Using PBEsol in VASP, I calculate the volume per atom of 11 crystals that contain lanthanum one by one until one comes to 22.63 Å³, within 0.70 Å³. I list the known mean atomic mass for each candidate here.

| candidate | structure | mean atomic mass (u) |
|---|---|---|
| LaCuTeS | P2_1/c | 90.5 |
| KLaIrO4 | I4mm | 62.0 |
| La6AlSn | P4/mmm | 122.4 |
| La2CuP2Se | P-6m2 | 80.4 |
| NaLaRu2O6 | P4/mmm | 46.0 |
| NaLaZn2Ag2 | Cm | 84.7 |
| NaLaSi2O6 | P4/mmm | 31.4 |
| LaNi2Si2 | Fmmm | 62.5 |
| La2Zn6SiPb3 | P-6m2 | 110.0 |
| La3InN | Pm-3m | 109.1 |
| SrLa3Bi2 | Immm | 153.7 |

I choose the candidates using a trend from earlier results: among crystals that contain lanthanum, the volume per atom is mostly larger where the mean atomic mass is higher. I begin the search with La6AlSn and obtain 29.76 Å³. I need a lower value, so I go to a crystal with a lower mean atomic mass. For LaCuTeS, with 90.5 u, I get 22.60 Å³. This is the crystal I was looking for, so the search ends after two runs.